We want to know at which biaxial strain in the (010) plane the in-plane stress of ZnCdW2O8 (P2) reaches -3.8 GPa, within 0.7 GPa. We answer this with PBEsol calculations in VASP 6.6.1. Runs are available at -3, -1.5, +1.5 and +3 % and at no other settings.

The search opens with a run at +3 %, which gives 6.2 GPa. The value obtained so far is too high. Since more stretching needs more tensile stress, the next run uses -1.5 %, which gives -3.4 GPa. That is within the tolerance, and the search stops here, after two runs in total.